Using SevenNet-l3i5 in SevenNet, we determine the biaxial strain in the (001) plane at which In2SiGeO7 (Cm) attains a volume per atom of 13.04 Å³, to within 0.02 Å³. We compute this quantity only at 0, +1.2, +2.4 and +3.6 %.

We start at 0 % and obtain 12.91 Å³. So far the value is too low. The known trend that stretching a crystal usually gives it more volume points toward +1.2 %, and the run there produces 13.05 Å³. With this value inside the tolerance around the target of 13.04 Å³, the search concludes.